Question: at which biaxial strain in the (100) plane does the density of Bi2SeO2 (I4/mmm) reach 9.560 g/cm³, within 0.020 g/cm³? Calculations with HISS in the unnamed code are used to answer it. Runs are possible only at the following settings: 0, +1, +2 and +3 %.

A first calculation at 0 % gives 9.677 g/cm³. With the result too high, the search turns to the side indicated by physics: stretching a crystal usually lowers its density. Accordingly, +2 % is run next and returns 9.428 g/cm³. A straight line through the last two runs reaches the target at about +0.9 %. The nearest available setting is +1 %, which gives 9.552 g/cm³. This meets the target of 9.560 g/cm³ within the tolerance, and the search is complete after three runs.